For CoAg (R-3m), the lattice parameter a depends on pressure. The aim is a value of 2.697 Å, within 0.002 Å. The calculations are done with EAM in LAMMPS 22 Jul 2025. The settings at which a calculation may be performed are restricted to 0, 2, 4, 6 and 8 GPa.

Start at 0 GPa. The result is 2.730 Å. So far the result was too high. It is known that pressure usually shortens the lattice parameters. That pointed to 4 GPa as the next setting. The run gave 2.707 Å. A linear estimate puts the target near 5.7 GPa. The nearest setting available is 6 GPa. There the result is 2.696 Å. This is within the tolerance. The search ends here.